Find the strain along [100] under uniaxial stress for which the density of Be3CdHgSe5 (Imm2) equals 5.53 g/cm³, within 0.01 g/cm³. The calculations use PBE and run in the unnamed code. Only the following settings can be computed: -2.4, -1.2, 0, +1.2 and +2.4 %.

The first run is at −2.4 %. It gives 5.66 g/cm³. The value so far is too high. We know that stretching a crystal usually lowers its density. So the next setting is 0 %, on the side this points to. It gives 5.59 g/cm³. A linear estimate from the last two runs gives about +2.1 %. The nearest available setting is +2.4 %. There we get 5.53 g/cm³. This value is close enough to the target of 5.53 g/cm³. The search stops here.